The aim is to find, among 10 crystals of space group I4/mmm, a crystal with a density of 5.84 g/cm³, allowing 0.30 g/cm³. Calculations with MACE-MPA-0 in MACE are done for one candidate after another. The known mean atomic mass of each candidate is shown below.

```
candidate      mean atomic mass (u)
InNiSn                           97
Hf2Ag                           155
Na5Sr2As3                        51
ZrNb2N3                          53
Co4Ir                            86
Sr4ZrHfTi2O12                    45
Sr3V2O7                          40
EuAl4                            52
CaMn2Ge2                         59
HfF2                             72
```

The choice of candidates is guided by earlier results for crystals of space group I4/mmm, in which a higher mean atomic mass usually came with a higher density.

The first candidate is Na5Sr2As3, and its density comes out as 3.05 g/cm³. This is too low, so a crystal with a higher mean atomic mass is chosen next: Co4Ir, with a mean atomic mass of 86 u. It gives 12.05 g/cm³. The last two results, joined by a straight line, point to a mean atomic mass of about 62 u. We take CaMn2Ge2, whose mean atomic mass of 59 u is closest, and obtain 5.60 g/cm³. Since this result falls within the tolerance, this is the crystal that was sought, found after three runs.